## Target band gap of BaS2 (C2/c): determination of the share of S replaced by Se

Calculations with HSE06 in VASP 6.6.1 determine the share of S replaced by Se at which the band gap of BaS2 (C2/c) comes to 2.066 eV, within 0.020 eV. All calculations use structures relaxed earlier with PBE. Settings other than 0, 25, 50, 75 and 100 % are not available.

At 25 %, the first result is 2.119 eV. Too high, with no direction known from one run. A second run at 0 % gives 2.710 eV. The last step moved away from the target, so 50 %, on the other side, comes next: 2.068 eV. This meets the target within the tolerance, and no further runs are needed.